The minimum optical phonon frequency of YB2 (P6/mmm) is to reach 329.2 cm⁻¹, within 1.0 cm⁻¹, by a suitable choice of biaxial strain in the (10-10) plane. Calculations with PET-MAD-S 1.6 in UPET 0.3.1 find it. Only the settings -1.5, -0.75, 0, +0.75 and +1.5 % can be used for runs.

At 0 %, the first run gives 323.5 cm⁻¹.

Too low. A single run does not tell the direction, so we try -1.5 % as well and get 336.8 cm⁻¹.

A straight line through the last two runs reaches the target at about -0.64 %. The nearest available setting is -0.75 %, which gives 328.9 cm⁻¹.

Close enough to 329.2 cm⁻¹, within the tolerance. Done.

The following table summarizes every run described above, in order.

```
strain (%)  min. optical phonon at Γ (cm⁻¹)
0                                     323.5
-1.5                                  336.8
-0.75                                 328.9
```